We search 11 crystals that contain magnesium for a transverse speed of sound of 2.291 km/s, within 0.070 km/s, running HSE06 in VASP 6.6.1 for one candidate at a time. From earlier calculations, the volume per atom of each candidate is already known:

| candidate | structure | volume per atom (Å³) |
|---|---|---|
| MgCdSe2 | P-4m2 | 27.61 |
| Mg4TeS3 | Cm | 25.07 |
| MgGeAsP | I2_12_12_1 | 23.22 |
| CaMg2AsP | P3m1 | 22.39 |
| Mg2Al3GaO8 | R-3m | 9.66 |
| MgZrAlIr | F-43m | 16.41 |
| MgS | wurtzite | 22.64 |
| CaMgInAgSe4 | I-4 | 29.43 |
| Mg4Se3S | P-43m | 25.30 |
| MgSe | zinc blende | 26.25 |
| Mg2SiPbP4 | I-4 | 23.35 |

Earlier results for crystals that contain magnesium point to a trend. A larger volume per atom mostly comes with a lower transverse speed of sound, so we pick candidates accordingly.

1. Candidate one: MgGeAsP. Result: 3.002 km/s.
2. That result is too high, so a crystal with a larger volume per atom comes next: MgCdSe2, whose volume per atom is 27.61 Å³. It gives 1.956 km/s.
3. A straight line through the last two results puts the target at a volume per atom of about 26.20 Å³. Of the remaining candidates, MgSe comes closest, with 26.25 Å³, and gives 2.324 km/s.

The result is close enough to 2.291 km/s, so we have found the crystal we were after.